# Matching a set Debye temperature within a group of crystals of space group Pm

Which of 13 crystals of space group Pm has a Debye temperature of 310.12 K, within 8.00 K? We calculate the Debye temperature for one candidate at a time. Each run uses SevenNet-0 in SevenNet 0.13.0. Previous calculations provide the volume per atom for all candidates. They are listed in the following table.

| candidate | volume per atom (Å³) |
|---|---|
| MgZn6CdO8 | 12.91 |
| Al5B3N8 | 8.81 |
| Li8H6BrClO6 | 11.96 |
| HfCo2Si4Ge | 14.94 |
| GeSn5N8 | 16.59 |
| InBSbAs | 22.90 |
| CoPtSiGe | 14.07 |
| Ni3IrSi4 | 12.77 |
| Si5Ge8Sn6C | 24.60 |
| HfCo2PtSi4 | 13.94 |
| Hf2GeN4 | 14.92 |
| VNiSiGe | 13.90 |
| Mg7HgTe8 | 34.80 |

Earlier data on crystals of space group Pm help here. In these, the Debye temperature is mostly lower where the volume per atom is larger. This tells us which candidate to try.

Hf2GeN4 is calculated first. Its Debye temperature is 321.14 K.

Too high. We move to a larger volume per atom and choose HfCo2Si4Ge (14.94 Å³). The result is 313.65 K.

The value agrees with 310.12 K within the tolerance. So this crystal is the one we wanted.